This work finds, by PBE calculations with VASP, the strain along [100] under uniaxial stress for which the maximum zone-centre phonon frequency without LO shift of ZnBe3O4 (Amm2) equals 898.78 cm⁻¹ to within 0.70 cm⁻¹. Runs are available at -2.25, -1.5, -0.75 and 0 % and at no intermediate values.

Starting from 0 %, the result is 885.57 cm⁻¹. An initial calculation at the limit of the range gave a value below the target. Only settings in one direction are therefore left, and -0.75 % follows with 889.75 cm⁻¹. From a straight line through the two latest results, the target lies near -2.37 %. We use -2.25 %, the closest setting, and obtain 898.78 cm⁻¹. The result agrees with the target of 898.78 cm⁻¹ within the tolerance, and the search is complete.